## A crystal among crystals of space group I-4 with the target mean nearest-neighbour distance

I went looking among 10 crystals of space group I-4 for one with a mean nearest-neighbour distance of 2.3719 Å (tolerance 0.0300 Å), running GPAW with PBE on one candidate after another.

I already had the mean atomic mass for all of them:

| candidate | mean atomic mass (u) |
|---|---|
| YNbSi2O8 | 30.5 |
| BaSrZrSnO6 | 53.1 |
| AlTlCdTe4 | 122.0 |
| Si2GeSnP4 | 46.4 |
| AgGe2BiP4 | 73.3 |
| MgCdGe2P4 | 50.7 |
| Cr2AgBiO8 | 45.7 |
| HfSi4GeN8 | 34.0 |
| ZrSi4GeN8 | 27.7 |
| TiSi4GeN8 | 24.6 |

For crystals of space group I-4, previous results suggest that a higher mean atomic mass tends to mean a larger mean nearest-neighbour distance, and I picked candidates accordingly.

I started with MgCdGe2P4, whose mean nearest-neighbour distance came out at 2.4136 Å.

The result exceeded the target, and a candidate with a lower mean atomic mass was chosen, Si2GeSnP4 at 46.4 u. This gave 2.3784 Å.

So this one fits, and I did not need to look further.